Adjusting the strain along [0001] under uniaxial stress to set the density of Rh (hcp)

In this section, the strain along [0001] under uniaxial stress was sought at which the density of Rh (hcp) reached 12.017 g/cm³ to within 0.005 g/cm³. The runs were made with PBE in SIESTA. Calculations could be performed at -1, -0.5, 0, +0.5 and +1 %, and at these settings alone.

A first run was made at -1 %. It gave 12.082 g/cm³. Because stretching a crystal usually lowers its density, and the value up to this point was too high, -0.5 % was taken as the next setting. It yielded 12.062 g/cm³. A linear estimate from the last two runs placed the target near +0.62 %. The run was made at the nearest available setting, +0.5 %, and gave 12.014 g/cm³. The result was therefore close enough to the target of 12.017 g/cm³, and no further runs were made.

For reference, every run of this search is collected below in chronological order.

<table>
<tr><th>strain (%)</th><th>density (g/cm³)</th></tr>
<tr><td>-1</td><td>12.082</td></tr>
<tr><td>-0.5</td><td>12.062</td></tr>
<tr><td>0.5</td><td>12.014</td></tr>
</table>